Which of 10 crystals that contain sulfur has an effective electron mass of 0.20 mₑ, within 0.02 mₑ? We calculate the effective electron mass one candidate at a time with TASK in VASP 6.6.1. We took structures that had already been relaxed with r2SCAN.

From earlier calculations we already know the minimum direct gap of each candidate:

| candidate | minimum direct gap (eV) |
|---|---|
| Zn3HgS4 (P3m1) | 2.054 |
| CuSiBiS (R3m) | 1.155 |
| Cu2B2SeS3 (C2) | 2.169 |
| LiAlS2 (I-42d) | 5.146 |
| Li4SiGeS6 (P1) | 3.698 |
| CuSiAsS (R3m) | 1.145 |
| NaAlS2 (I-42d) | 5.785 |
| ZnCdHgS3 (Imm2) | 1.848 |
| MgPb2Se2S (P3m1) | 1.964 |
| MgCd2Se2S (P3m1) | 2.060 |

Earlier results for crystals that contain sulfur show that those with a larger minimum direct gap mostly have a larger effective electron mass. We use this to guide the choice.

1. The first candidate is Zn3HgS4, with an effective electron mass of 0.24 mₑ.
2. Since the result is above the target, we pick a crystal with a smaller minimum direct gap, namely ZnCdHgS3 (1.848 eV). It gives 0.19 mₑ.

This is close enough, so the search ends with this crystal after two runs.